Here the task is to tune the share of Nb replaced by W until the lattice parameter a of NbSbS4 (P-6m2) is 3.401 Å, within 0.002 Å. The runs are done with PBE+D3(BJ) in the unnamed code. In this exercise, calculations are limited to 0, 8.33, 14.29 and 25 %.

At 14.29 %, the first calculation gives 3.406 Å. This value is above the target. With only one point, the direction is not yet clear, so we try 25 % next and get 3.397 Å. None of the available settings works. The results for the neighbouring settings 14.29 % and 25 % lie on either side of 3.401 Å, each outside the tolerance. The best we can offer is 25 %, at 3.397 Å. A straight line between the two results gives about 20.2 % for the target.